At which biaxial strain in the (001) plane does the band gap of Sr2MgWO6 (I4/m) equal 3.18 eV, within 0.01 eV? The question is answered by PBEsol calculations in CP2K. The setting can take only the values -3, -2, -1 and 0 %, and no others are available for calculation.

The first run, at -2 %, gives 3.23 eV. Since the value is too high and its dependence on the setting is not yet known, a further run is made at -1 %. It gives 3.18 eV. This result lies within the tolerance, and the search ended.